At which pressure does the volume per atom of TiGa5Co (P4/mmm) reach 13.985 Å³? A deviation of 0.070 Å³ is allowed. The runs use CHGNet 0.3.0 in the chgnet package. The settings at which a calculation may be performed are restricted to 0, 3, 6 and 12 GPa.

The first result is 15.464 Å³. It comes from the run at 0 GPa. So far the result was too high. It is known that pressure lowers the volume per atom. That pointed to 3 GPa as the next setting. The run gave 14.926 Å³. A linear estimate from the last two runs points to about 8.2 GPa. The run at 6 GPa is the nearest possible. Its value is 14.597 Å³. The last two runs give a straight line. That line hits the target at roughly 11.6 GPa. So the next run is at 12 GPa. It yields 14.021 Å³. This is within the tolerance. The search ends here.